The density of NaBr (rock salt) as a function of pressure

For NaBr (rock salt), the pressure is sought at which the density equals 3.48 g/cm³ within a tolerance of 0.03 g/cm³. The density is calculated with PBEsol using Quantum ESPRESSO. Calculations are available only at 0, 1.5, 3 and 4.5 GPa.

At 0 GPa, the starting point, the calculation gives 3.29 g/cm³. Because pressure raises the density, a value that is too low points to 3 GPa as the next setting. This run gives 3.66 g/cm³. On a linear estimate from the last two points, the target would be met at about 1.5 GPa. A run at 1.5 GPa, the nearest setting available, gives 3.49 g/cm³. This satisfies the tolerance. The search therefore ends, having required three runs in total.